This memo reports a search for the share of Zn replaced by Cd at which ZnSe (P6_222) has a mean nearest-neighbour distance of 2.6135 Å, to within 0.0100 Å. All runs use PET-OMat-S in UPET 0.3.1. Runs are available only at 0, 33.3, 66.7, 83.3 and 100 %.

First, at 33.3 %: 2.5533 Å. Since the value is too low and the direction is not yet known, a second run was made at 83.3 %. It gives 2.6488 Å. Drawing a straight line through the last two results puts the target near 65 %. At 66.7 %, the nearest setting available, the result is 2.6166 Å. That is within tolerance of the target, so the search stops here.